**A target band gap among crystals of space group C2**

Which of 10 crystals of space group C2 has a band gap of 3.265 eV, within 0.200 eV? We answer this one candidate at a time. Each calculation uses PBE in CP2K. The geometry of each crystal was first relaxed with LDA. For every candidate, the mean atomic mass is already known. It is listed below.

\begin{tabular}{lr}
\hline
candidate & mean atomic mass (u) \\
\hline
Ta2Nb2AsN3 & 83.1 \\
Ta2Nb2AsP3 & 89.4 \\
Ta2Nb2Bi3As & 156.2 \\
Si3GeO8 & 23.7 \\
CdHg5Te6 & 156.7 \\
LaScNb2O8 & 41.5 \\
YScTa2O8 & 52.0 \\
Cu2SeO & 55.5 \\
Si2SnO6 & 30.1 \\
Mg5CdTe6 & 83.3 \\
\hline
\end{tabular}

Earlier results for crystals of space group C2 show a pattern. Those with a higher mean atomic mass mostly have a smaller band gap. This guides the choice.

We start with Ta2Nb2AsP3. The result is 0.000 eV. The value is too low. We choose Si3GeO8, whose mean atomic mass is lower, at 23.7 u. It returns 5.021 eV. A linear estimate asks for a mean atomic mass of about 46.7 u. Of the remaining crystals, LaScNb2O8 is nearest, with 41.5 u. This gives 3.257 eV. The result meets 3.265 eV. So this crystal is the answer.